**A search among crystals that contain bromine for a given elastic constant C12**

Using PBE+D3(BJ) in VASP, we calculate the elastic constant C12 of 13 crystals that contain bromine one by one until one reaches 7.8 GPa within 1.0 GPa.

From earlier calculations, the mean nearest-neighbour distance of each candidate is known:

```
candidate  structure  mean nearest-neighbour distance (Å)
Zn2BrCl3        P3m1                                 2.50
Sn2I3Br         P3m1                                 3.13
MoAsBr           R3m                                 2.57
PtAsBr          P3m1                                 2.56
CuIBr          P-4m2                                 2.46
WPBr             R3m                                 2.50
Ca2BrCl3        P3m1                                 2.77
CdSnBr6           R3                                 2.67
CsBr       CsCl type                                 3.73
SnPbBr6           R3                                 2.70
MgBr2      CdI2 type                                 2.67
Sr2I3Br         P3m1                                 3.21
Ga2PBr           R3m                                 2.50
```

Among crystals that contain bromine, a larger mean nearest-neighbour distance mostly goes with a lower elastic constant C12, according to earlier results. The search uses this to pick the next candidate.

We begin with CuIBr, which gives 14.2 GPa. Too high. The next candidate, MgBr2, has a larger mean nearest-neighbour distance (2.67 Å) and yields 16.5 GPa. Contrary to the rule of thumb, MgBr2 takes the value further from the target. The mean nearest-neighbour distance alone does not decide the outcome, and we continue. Since the value lies above the target, we choose a larger mean nearest-neighbour distance and calculate Ca2BrCl3 (2.77 Å), which gives 12.5 GPa. Since the value lies above the target, we choose a larger mean nearest-neighbour distance and calculate Sr2I3Br (3.21 Å), which gives 9.8 GPa. The result exceeds the target. We therefore pick CsBr, whose mean nearest-neighbour distance is larger at 3.73 Å, and obtain 7.2 GPa. It is the crystal the search is after, so no further candidate is checked.